### Screening of crystals of space group P3m1 for a target density

Which of 9 crystals of space group P3m1 has a density of 7.1 g/cm³, within 0.3 g/cm³, is examined here with PET-OMAD-S in UPET 0.3.1, the density being calculated for one candidate at a time.

Known values of the mean atomic mass for the candidates are collected in the following table.

| candidate | mean atomic mass (u) |
|---|---|
| CdHgTeSe | 130 |
| Si4Sn5C7 | 49 |
| AgAuI2 | 140 |
| HfTaVC3 | 74 |
| TaW | 182 |
| MgBeCdS3 | 40 |
| Al3Ga2InN6 | 35 |
| LaYS3 | 65 |
| Zn2CdTeSe2 | 88 |

In earlier results for crystals of space group P3m1, crystals with a higher mean atomic mass were mostly found to have a higher density, and this was taken into account in choosing the next candidate. For Al3Ga2InN6, the first crystal calculated, the density comes out as 5.0 g/cm³. To raise the result, a crystal with a higher mean atomic mass is selected: LaYS3 (65 u). Its calculation yields 4.4 g/cm³. The rule of thumb is not borne out by LaYS3, whose result lies further from the target. Factors other than the mean atomic mass are evidently involved, and further candidates are calculated. To raise the result, a crystal with a higher mean atomic mass is selected: Zn2CdTeSe2 (88 u). Its calculation yields 5.6 g/cm³. The last two results, joined by a straight line, indicate a mean atomic mass of approximately 117 u. The candidate closest to this, CdHgTeSe (130 u), gives 6.9 g/cm³. This crystal is therefore the one that was sought, and the search was concluded after four runs.